### Progress report: biaxial strain in the (001) plane and the in-plane stress of ThCu2Sn2 (P4/nmm)

This part concerns ThCu2Sn2 (P4/nmm). Using r2SCAN calculations in the unnamed plane-wave code, I search for the biaxial strain in the (001) plane at which its in-plane stress is −3.1 GPa, give or take 0.2 GPa. My runs are restricted to -2, -1, +1 and +2 %.

I started at +1 %, which gives 0.8 GPa.

The value so far was too high. Since more stretching needs more tensile stress, I moved to −1 %, on the side this points to, and obtained −1.3 GPa.

A straight line through the last two runs reaches the target at about −2.7 %. The nearest available setting is −2 %, which gives −3.0 GPa.

With that, the target of −3.1 GPa is met within the tolerance, after three runs in total.

The runs described in this report are summarised below in the order they were made.

\begin{tabular}{lr}
\hline
strain (\%) & in-plane stress (GPa) \\
\hline
1 & 0.8 \\
-1 & -1.3 \\
-2 & -3.0 \\
\hline
\end{tabular}